Selecting from crystals of space group P6_3/mmc that contain carbon by elastic constant C33

Among 11 crystals of space group P6_3/mmc that contain carbon, we look for one with an elastic constant C33 of 292 GPa, within 5 GPa. The elastic constant C33 is calculated with PBEsol in the unnamed code for one candidate after another.

Below is the mean nearest-neighbour distance of each candidate, taken from earlier calculations.

```
candidate	mean nearest-neighbour distance (Å)
Ta3SiC2	2.2668
Ti2RuC	2.2368
Hf3AlC2	2.3663
Ti3SiC2	2.1904
Ti3Al3C5	2.0448
Mo3SiC2	2.2008
Ta4SiC3	2.2503
V4SiC3	2.0882
Nb3AlC2	2.2899
Nb3Al3C5	2.0831
Zr2AlC	2.4672
```

We let earlier results for crystals of space group P6_3/mmc that contain carbon guide the choice. In those, a larger mean nearest-neighbour distance mostly came with a lower elastic constant C33.

First we calculate Nb3Al3C5 and find 352 GPa. This is too high, so we turn to a crystal with a larger mean nearest-neighbour distance: Mo3SiC2, whose mean nearest-neighbour distance is 2.2008 Å. It gives 398 GPa. For Mo3SiC2, the result went the wrong way despite the rule of thumb. Clearly the mean nearest-neighbour distance does not decide everything, and the search goes on. Since we are above the target, we choose a crystal with a larger mean nearest-neighbour distance. Zr2AlC, at 2.4672 Å, gives 237 GPa. A straight line through the last two results puts the target at a mean nearest-neighbour distance of about 2.3762 Å. Among the crystals left, Hf3AlC2 comes nearest, with 2.3663 Å, and it gives 293 GPa. The search is finished, since this crystal comes close enough to 292 GPa. It took four runs.